## Dependence of the density of SiGe (R-3m) on biaxial strain in the (0001) plane

For SiGe (R-3m), the biaxial strain in the (0001) plane was sought at which the density equalled 3.92 g/cm³ to within 0.01 g/cm³. The density was calculated with SevenNet-l3i5 using SevenNet. Runs were possible only at the following settings: -2, -1, 0, +1 and +2 %.

The initial setting was 0 %, for which 3.82 g/cm³ was obtained. The current value was too low, and because stretching a crystal usually lowers its density, the search turned to the side this implied. At -1 % the result was 3.87 g/cm³. Drawing a straight line through the two most recent results gave an estimate of about -2.0 %. At -2 %, the nearest setting available, the value was 3.92 g/cm³. This met the target of 3.92 g/cm³ within the tolerance, and no further runs were made.